# Finding the biaxial strain in the (010) plane that gives Al2In2SeS3 (Pm) a chosen minimum direct gap

At which biaxial strain in the (010) plane does the minimum direct gap of Al2In2SeS3 (Pm) reach 2.405 eV within 0.020 eV? Determined by calculations with HSE06@PBE in GPAW. Before these calculations, all structures were relaxed with PBEsol. Runs are possible only at -1.5, -0.75, 0, +0.75 and +1.5 %.

First run at -0.75 % gives 2.506 eV. Too high. One run does not show which way to go, so a second run at 0 %: 2.603 eV.

By a straight line through the last two runs, the target lies at about -1.53 %. Run at -1.5 %, the nearest available: 2.401 eV. The search is complete after three runs, as this result lies within tolerance.